The volume per atom of Zr2TiPb3O9 (Cm) is calculated at several values of strain along [001] under uniaxial stress with PBE in Quantum ESPRESSO, until it reaches 14.351 Å³ to within 0.010 Å³. Calculations are available only at 0, +0.75, +1.5 and +2.25 %.

Starting at +1.5 %, the result is 14.382 Å³.

At this stage the result is too high. It is known that stretching a crystal usually gives it more volume, so the search moved to +0.75 %, which gave 14.334 Å³.

No setting meets the tolerance. The target of 14.351 Å³ lies between the results for the neighbouring settings +0.75 % and +1.5 %, but neither is close enough. The nearer is +0.75 %, with 14.334 Å³, and a straight line between the two results reaches the target at about +1.02 %.